**Finding a crystal with a set maximum atomic spin moment among films with (001) faces**

Among 9 films with (001) faces, we looked for a maximum atomic spin moment of 2.182 μB to within 0.100 μB, calculating one candidate at a time with PW91 in SIESTA. Structure relaxation had been done in advance, with PBEsol. Earlier calculations had given the density of states near the Fermi level for every candidate, as shown in the following table.

```
candidate      crystal structure                     film  DOS within 0.2 eV of the Fermi level (states/eV per atom)
Mg2Mn3O5(001)                  –  11 Å, Mg at the surface                                                       0.26
Ni2Cu3(001)                 C2/m                   10.6 Å                                                       0.91
FeB(001)                    Pnma                    9.9 Å                                                       0.66
Mn3Fe2O5(001)                  –  11 Å, Fe at the surface                                                       0.78
Mn3Co2O5(001)                  –  11 Å, Co at the surface                                                       0.61
FeGe(001)                  P2_13                    9.2 Å                                                       0.88
MnO(001)                       –  11 Å, Mn at the surface                                                       0.31
Y4CrNi3(001)                   –  11 Å, Cr at the surface                                                       0.89
Co(001)                      fcc                    5.2 Å                                                       1.45
```

For films with (001) faces, earlier results indicated that the maximum atomic spin moment is mostly smaller where the density of states near the Fermi level is higher. The choice was guided by this.

First calculated was Mn3Fe2O5(001), with a maximum atomic spin moment of 4.163 μB.

The value was above the target. We moved to a higher density of states near the Fermi level and took Co(001) (1.45 states/eV per atom), which gave 1.852 μB.

The value was below the target. We moved to a lower density of states near the Fermi level and took Ni2Cu3(001) (0.91 states/eV per atom), which gave 0.305 μB.

The result for Ni2Cu3(001) moved away from the target, against the rule of thumb, so the density of states near the Fermi level was not all that counted. The search went on. Since the result was too low, we chose FeGe(001), with a lower density of states near the Fermi level (0.88 states/eV per atom). Its result was 2.150 μB.

This was the crystal we were looking for, so the search ended after four runs.